The question is at which share of La replaced by Sc the maximum zone-centre vibration frequency of LaLuS3 (Pnma) reaches 323.0 cm⁻¹, within 2.0 cm⁻¹. Calculations with PET-OMAD-S in UPET answer it. The available runs are limited to 25, 50, 75 and 100 %.

The first run, at 100 %, gives 343.7 cm⁻¹. Too high a result at the end of the range leaves only one direction open. The first run gave such a result. The next run therefore uses 75 %. It yields 329.8 cm⁻¹.

The result moved the right way, not far enough. The search goes on to 50 %, which gives 322.5 cm⁻¹. The target is met at 50 %, with 322.5 cm⁻¹. In total, three runs were made.